A transverse speed of sound of 3.55 km/s, within 0.20 km/s, is the target for a search among 8 crystals of two elements. The calculations use non-SCC DFTB in DFTB+ 25.1, one candidate after another.

The following table lists the mean nearest-neighbour distance for every candidate, taken from earlier calculations.

```
candidate    structure  mean nearest-neighbour distance (Å)
SiO2            rutile                                 1.75
SiC           wurtzite                                 1.90
SiO2            P3_121                                 1.59
SiC        zinc blende                                 1.90
SiC             P6_3mc                                 1.90
SiO2            P3_221                                 1.59
Si3N4           P6_3/m                                 1.73
Si3N4            I-43d                                 1.74
```

Among crystals of two elements, a larger mean nearest-neighbour distance has mostly gone with a higher transverse speed of sound in earlier results, and the search uses this as a guide.

The first candidate is Si3N4 (P6_3/m), with a transverse speed of sound of 5.78 km/s. This is too high, so the next candidate has a smaller mean nearest-neighbour distance: SiO2 (P3_121), at 1.59 Å. It gives 3.61 km/s. The result lies within the tolerance, so this crystal is the one sought. The search took two runs.